Finding the strain along [100] under uniaxial stress that gives V2MoO8 (Cmm2) a wanted minimum direct gap

Question: at what strain along [100] under uniaxial stress is the minimum direct gap of V2MoO8 (Cmm2) equal to 1.868 eV, within 0.006 eV? Method: TASK calculations with VASP 6.6.1. The structures used here come from an earlier relaxation with r2SCAN, a different method. Only the settings -1.5, -0.75, 0, +0.75 and +1.5 % are available for runs.

The first run, at 0 %, gives 1.909 eV.
The result lies above the target. A second run at -0.75 % shows which way to go: it gives 1.933 eV.
Draw a straight line through the last two results: it hits the target near +1.28 %. The nearest setting we can use is +1.5 %, and it gives 1.852 eV.
A straight line through the last two runs reaches the target at about +1.06 %. The nearest available setting is +0.75 %, which gives 1.881 eV.
The target of 1.868 eV lies between the results for +0.75 % and +1.5 %, yet both miss the tolerance. We therefore report +0.75 %, the closer one, with 1.881 eV. Drawing a line between the two results, we would reach the target near +1.09 %.